## Tuning the band gap of AlNiF5 (Immm) by varying the biaxial strain in the (001) plane

At which biaxial strain in the (001) plane does the band gap of AlNiF5 (Immm) come to 2.94 eV, within 0.01 eV? This is found out here by a series of calculations with r2SCAN, carried out in GPAW. The crystal structures used here had been relaxed beforehand with a different method, PBEsol. Calculations can be run only at the following settings: -1.6, -0.8, 0, +0.8 and +1.6 %.

A value of 2.81 eV is found in the first run, which is made at +1.6 %. The first run was made at an end of the range, and the value obtained was too low. Only the settings on one side therefore remain, so +0.8 % is tried next. It gives 2.84 eV. From the last two runs, a straight line gives about -1.87 % for the target. The closest available setting, -1.6 %, is chosen, and 2.94 eV is found. This is within the tolerance, so the search is complete.